### Finding the biaxial strain in the (001) plane that gives TiWO4 (Pmn2_1) the wanted strain normal to the plane

Goal: find the biaxial strain in the (001) plane at which TiWO4 (Pmn2_1) has a strain normal to the plane of -2.49 %, give or take 0.20 %. Method: PBEsol in CP2K. The runs are limited to the following settings: -2, -1, +1 and +2 %.

The first calculation, at +1 %, gives -1.33 %.

The value so far is too high. Since a crystal that is stretched in a plane usually gets thinner across it, the next run goes to +2 %, which gives -2.59 %.

Good enough. The search ends here, after two runs in total.